For SiC (wurtzite), the question is which pressure gives a maximum zone-centre phonon frequency without LO shift of 877.2 cm⁻¹ within 4.0 cm⁻¹. Each run is a PBEsol calculation in Quantum ESPRESSO. Calculations are available only at 0, 5, 10 and 15 GPa.

A first calculation at 10 GPa yields 869.5 cm⁻¹. Too low so far. A second run at 0 GPa fixes the direction and gives 828.3 cm⁻¹. The change moved away from the target. A run on the other side, at 15 GPa, gives 888.5 cm⁻¹. Settings 10 GPa and 15 GPa are adjacent and their results enclose the target of 877.2 cm⁻¹. Neither lies within the tolerance, so the search ends without a match. The nearest result is 869.5 cm⁻¹, from 10 GPa. Interpolating linearly gives about 12.0 GPa.